## InAlN2 (I-42d): thickness of a film with (110) faces required for a given mean nearest-neighbour distance

Objective: a mean nearest-neighbour distance of 1.9193 Å ± 0.0020 Å for InAlN2 (I-42d), reached by adjusting the thickness of a film with (110) faces. Method: PBEsol, run in Quantum ESPRESSO 7.5. The search is confined to 5, 6.6, 8.3 and 10 Å, since runs are possible at these settings only.

The initial calculation is made at 8.3 Å and returns 1.9149 Å.

Below target. A run at 5 Å is added to determine the direction and returns 1.8876 Å.

The step was in the wrong direction. A run at 10 Å, on the other side, returns 1.9207 Å.

This is within tolerance of the target, and the search ends.